Among 11 crystals that contain selenium, I look for one with a maximum zone-centre phonon frequency without LO shift of 140.50 cm⁻¹, within 10.00 cm⁻¹, calculating one candidate at a time with SevenNet-l3i5 in SevenNet.

Here is the known mean atomic mass of every candidate.

```
candidate          structure  mean atomic mass (u)
Mg3Te2Se              P6_3mc                  67.8
TiPbSeO2                P4mm                  73.2
Al4P2TeSe               Fmm2                  47.1
In2Pt10SeC              Pmmm                 162.2
Mg6Te4SeS                 P3                  63.9
SrRuSe3     cubic perovskite                  85.1
Zn2TeSe                 P3m1                  84.3
HfSeO5                  Pnma                  48.2
Mg2SeS                P6_3mc                  39.9
LiSbSeO                  R3m                  55.9
RbAgSe          half-Heusler                  90.8
```

Earlier results for crystals that contain selenium show that those with a higher mean atomic mass mostly have a lower maximum zone-centre phonon frequency without LO shift, and I use that to guide the choice.

I start with Mg3Te2Se, which gives 279.02 cm⁻¹. Too high, so I move to a higher mean atomic mass. RbAgSe has 90.8 u and comes out at 134.52 cm⁻¹. It falls within the tolerance, so this crystal is the one, found after two runs.